The target is a density of 7.187 g/cm³, within 0.200 g/cm³. The candidates are 14 crystals with the zinc-blende structure. Each run uses PET-MAD-S 1.6 in UPET on one candidate.

The following table gives the mean atomic mass of each candidate, known beforehand.

```
candidate	mean atomic mass (u)
PbTe	167.40
SnP	74.84
TaGe	126.79
CdSe	95.69
TiGe	60.25
ZnSe	72.18
TiC	29.94
NbN	53.46
TaC	96.48
GaBi	139.35
TiSi	37.98
HgTe	164.09
HgSe	139.78
NaF	20.99
```

Within crystals with the zinc-blende structure, the density is mostly higher where the mean atomic mass is higher. This rule from earlier results directs the search. Candidate 1 is CdSe, with a density of 5.505 g/cm³. This result is too low. A crystal with a higher mean atomic mass is therefore next. This is GaBi, with a mean atomic mass of 139.35 u. It gives 7.206 g/cm³. The result matches the target of 7.187 g/cm³ within the tolerance. The search ends with this crystal.